The question is at which biaxial strain in the (0001) plane the in-plane stress of InFe2O4 (R-3m) reaches 4.1 GPa, within 0.9 GPa. This is answered by calculations with PBEsol in VASP 6.6.1. Runs can only be performed at the following settings: -3, -1.5, +1.5 and +3 %.

The first run, at −3 %, gives −9.4 GPa. The value so far is too low. Since more stretching needs more tensile stress, the next run uses +1.5 %, which gives 4.2 GPa. This falls within the tolerance, so the search is complete after two runs. If the runs are interpolated, exactly 4.1 GPa corresponds to about +1.47 %.